The aim is to find the biaxial strain in the (001) plane at which the mean nearest-neighbour distance of TaTe4 (P4/mcc) equals 2.8927 Å to within 0.0006 Å. Calculations were performed with PET-MAD-S 1.6 in UPET. The computed settings are restricted to -3.6, -2.4, -1.2 and 0 %.

Starting at 0 %, the calculation gives 2.8952 Å. Because stretching a crystal usually moves its atoms apart and the present value is too high, setting -1.2 % was taken next. It gave 2.8924 Å. This value lies within the tolerance of the target, and the search stops here.